The question: at which biaxial strain in the (0001) plane does the volume per atom of AlCuO2 (P6_3/mmc) reach 9.709 Å³, within 0.030 Å³? We answer it with r2SCAN calculations in the unnamed code. Runs are possible only at -3.6, -2.4, -1.2 and 0 %.

At 0 %, the first run gives 9.895 Å³. The current result is too high. We know that stretching a crystal usually gives it more volume. So we move to -1.2 %. The result there is 9.694 Å³. Close enough. The search stops after two runs. An exact value of 9.709 Å³ would need about -1.11 %, by interpolation between the runs.